One candidate at a time, the Debye temperature of 11 crystals of space group P4/mmm is calculated with EAM in LAMMPS until one comes to 294 K, within 5 K.

The table lists the volume per atom of every candidate, taken from earlier calculations.

```
candidate  volume per atom (Å³)
AgPd                       15.7
PdPt                       14.7
Fe3Co4Ni5                  11.2
FeNi6Pt                    11.2
Fe6PdPt                    12.3
CoNi6Cu                    11.0
FePdPt2                    13.9
W3Mo                       15.9
NiCu6Pt                    11.6
FePd3                      14.0
FeCoPd2                    13.3
```

Among crystals of space group P4/mmm, a larger volume per atom mostly goes with a lower Debye temperature, according to earlier results. The search uses this.

The first candidate is FeNi6Pt, with a calculated Debye temperature of 376 K.

Since the value is above the target, a candidate with a larger volume per atom follows: FePdPt2, at 13.9 Å³. Result: 295 K.

This crystal meets the criterion, so no further candidates are checked.